Reaching a target band gap in Sr2HfSnO6 (P4/mmm) by varying the pressure

We want the pressure at which Sr2HfSnO6 (P4/mmm) has a band gap of 3.898 eV. A deviation of up to 0.040 eV is acceptable. The calculations use revPBE in SIESTA 5.4.2. The crystal structures were relaxed beforehand with LDA. Runs are available only at 0, 3, 6, 9 and 12 GPa.

We begin at 12 GPa. The result is 4.636 eV. The first run used an extreme setting. Its value is too high. Only settings on one side remain. The next run uses 6 GPa. It gives 4.295 eV. By a linear estimate, the target lies at about −1.0 GPa. The nearest setting available is 0 GPa, which yields 3.917 eV. The target was 3.898 eV. This result lies within the tolerance, so we stop after three runs.

For reference, the next table gathers all of these runs in the order in which they were done.

```json
[
  {"pressure (GPa)": 12, "band gap (eV)": 4.636},
  {"pressure (GPa)": 6, "band gap (eV)": 4.295},
  {"pressure (GPa)": 0, "band gap (eV)": 3.917}
]
```